This memo records a search for the strain along [11-20] under uniaxial stress at which Ga3NO3 (R-3m) has a band gap of 1.680 eV, within 0.004 eV, using PBE in VASP. The accessible settings are limited to -1, 0, +1 and +2 %.

At +1 %, the first result is 1.610 eV. Since the result falls short of the target and a single point gives no direction, a probe at -1 % follows. It returns 1.678 eV. The result meets the target of 1.680 eV within tolerance. The search ends after two runs.